We want a crystal with a formation energy of -1.5413 eV/atom, to within 0.0600 eV/atom, from a list of 9 crystals that contain zinc. The calculations, with PBEsol in VASP, go one candidate at a time.

Earlier calculations already provide the mean nearest-neighbour distance of each candidate, as listed below.

| candidate | mean nearest-neighbour distance (Å) |
|---|---|
| Zn2HgSeS2 (Imm2) | 2.3887 |
| ZnInGe (half-Heusler) | 2.7766 |
| ZnCdHg10Te12 (P1) | 2.7265 |
| CeZnCuO4 (I4mm) | 2.0260 |
| ZnIn4CdO8 (F-43m) | 2.1279 |
| ZnGaAuSe3 (Cm) | 2.4389 |
| Zn2CdTe2S (Cm) | 2.4701 |
| Mg2ZnCd2Ni (F222) | 2.6255 |
| Mn6ZnSnC2 (P4/mmm) | 2.0588 |

Among crystals that contain zinc, a larger mean nearest-neighbour distance has mostly gone together with a higher formation energy in earlier results, and the search makes use of this.

The first candidate is ZnGaAuSe3, whose formation energy comes out at -0.3991 eV/atom.

The result is above the target. Turning to a crystal with a smaller mean nearest-neighbour distance, we pick CeZnCuO4 (2.0260 Å) and get -1.8905 eV/atom.

A straight line through the last two results puts the target at a mean nearest-neighbour distance of about 2.1227 Å. Of the candidates left, ZnIn4CdO8 comes nearest (2.1279 Å), and it gives -1.5547 eV/atom.

With this, the target of -1.5413 eV/atom is met within the tolerance, and the search among the crystals is over.